Among 10 crystals that contain yttrium, we look for a heat capacity at 300 K of 25.26 J/(K·mol of atoms), to within 0.08 J/(K·mol of atoms), running PET-OMAD-S in UPET 0.3.1 for one candidate after another. Already known for every candidate is its mean atomic mass, given here.

```
candidate             mean atomic mass (u)
YNi2 (cubic Laves)                    68.8
YCu2Sn (Heusler)                      83.7
YIr (CsCl type)                      140.6
KYO2 (R-3m)                           40.0
YAu (CsCl type)                      142.9
Y2ZnCu (Heusler)                      76.7
YPdBi (half-Heusler)                 134.8
LaYSe2 (P4/mmm)                       96.4
Y2PS (P4/mmm)                         60.2
Y3AgIr2 (P-3m1)                      126.5
```

Among crystals that contain yttrium, earlier results show that a higher mean atomic mass mostly goes with a higher heat capacity at 300 K, and the choice follows this. A first calculation, for YPdBi, returns 24.68 J/(K·mol of atoms). Too low. Turning to a higher mean atomic mass, the next candidate is YAu (142.9 u), which gives 25.21 J/(K·mol of atoms). With a result matching 25.26 J/(K·mol of atoms), this crystal is the one looked for. It took two runs.